We have 11 crystals that contain germanium and want the one whose band gap is 2.546 eV, give or take 0.200 eV. Using HSE06@PBE in GPAW, we compute the band gap candidate by candidate. The structures used here had already been relaxed with PBE.

Here are the candidates with their known mean atomic mass:

```
candidate    structure  mean atomic mass (u)
MgZn3Ge4O12         C2                 35.15
HfSiGe2O8           C2                 39.99
Si3Ge13             Cm                 64.28
Si2Ge             Imm2                 42.93
HfSiGeSnO8          P2                 43.83
HfGeSn2N4           Cm                 68.07
ZrHfGe2O8          I-4                 45.25
Be2SiGeAs4         I-4                 52.30
CaSiGe2S5           Cm                 41.52
Al4SiGeS10      Pmn2_1                 33.08
GeC2O6            C222                 21.41
```

We can use a trend from earlier results. For crystals that contain germanium, the band gap is mostly smaller where the mean atomic mass is higher.

First up is ZrHfGe2O8, with a band gap of 5.788 eV. Since the result is above the target, we pick Si3Ge13, with a higher mean atomic mass of 64.28 u. Result: 0.698 eV. The last two results, joined by a straight line, suggest a mean atomic mass of about 57.37 u. Nearest among the rest is Be2SiGeAs4 with 52.30 u, and it comes out at 1.133 eV. Let's close this search. Our rule and the runs so far tell us the right crystal should sit between 45.25 u and 52.30 u in mean atomic mass. There is no remaining candidate in that interval. Of everything we computed, Be2SiGeAs4 came closest, with 1.133 eV.